This brief looks among 16 crystals that contain sulfur for one with a minimum direct gap of 2.798 eV, with a tolerance of 0.090 eV. Runs use optB88-vdW in SIESTA, one candidate at a time. I start from the formation energies of the candidates, which earlier calculations provide:

```
candidate,formation energy (eV/atom)
Ga3InSeS3 (P3m1),-0.715
Na2HgSnSe3S (Cm),-0.742
Zn2HgSe2S (I-4m2),-0.659
Al4Se3S (P3m1),-0.929
WMoS4 (P-6m2),-1.182
Zn4CdSe2S3 (R3m),-0.874
Zn2SeS (R3m),-0.830
Zn6Te2Se3S (P3m1),-0.624
Mg6Se5S (R3),-1.450
Zn2SeS (P-4m2),-0.833
Mg2ScCuS4 (I-42m),-1.560
PtSnS4 (C2/m),-0.557
Be2CdHgS4 (P3m1),-0.761
ZnCdSeS (R3m),-0.724
Mg7Se3S4 (R3m),-1.562
SnSeS (P2/m),-0.497
```

Earlier results for crystals that contain sulfur show that those with a higher formation energy mostly have a smaller minimum direct gap. I use this to guide the choice. My first run is for SnSeS. The minimum direct gap is 0.528 eV. The result is below the target. Next is Mg6Se5S, whose formation energy is lower at -1.450 eV/atom. It gives 2.767 eV. This crystal fits the requirement. Search complete.